The aim here is to find the biaxial strain in the (100) plane at which the volume per atom of MgZn3O4 (Cm) reaches 11.646 Å³, within 0.030 Å³. Calculations with PBEsol in the unnamed code provide the answer. Runs are available at -2.4, -1.2, 0, +1.2 and +2.4 % and at no other settings.

At 0 %, the opening run comes out at 11.802 Å³.

It is known that stretching a crystal usually gives it more volume. Since the value found so far is too high, the search shifts accordingly to -1.2 %, where the result is 11.663 Å³.

That is within the tolerance, so the search ends there, after two runs.